We want to find the biaxial strain in the (11-20) plane at which Zn2CdTeS2 (P3m1) has an in-plane stress of 0.94 GPa, give or take 0.09 GPa. The runs use PET-OMat-S in UPET 0.3.1. You can choose from -1, -0.5, +0.5 and +1 %. Other settings cannot be run.

At +0.5 %, the first calculation comes out at 0.46 GPa. We know that more stretching needs more tensile stress. With the current value too low, the workflow steps to +1 % and obtains 0.92 GPa. This is within the tolerance of the target, so the search stops here.